Adjusting the strain along [110] under uniaxial stress to obtain a chosen maximum zone-centre phonon frequency without LO shift for SiO2 (rutile)

The question addressed by these r2SCAN+D3(BJ)-ATM calculations in the unnamed plane-wave code is at which strain along [110] under uniaxial stress the maximum zone-centre phonon frequency without LO shift of SiO2 (rutile) equals 951 cm⁻¹, within a tolerance of 2 cm⁻¹. Only the settings -1.2, 0, +1.2 and +2.4 % were available for the runs.

We start at 0 %, where the calculation yields 964 cm⁻¹. To learn which way the value moves, a second run is made at +1.2 %, since the result so far is too high. This run gives 952 cm⁻¹. The value of 952 cm⁻¹ at +1.2 % satisfies the target of 951 cm⁻¹, and the search is complete after two runs.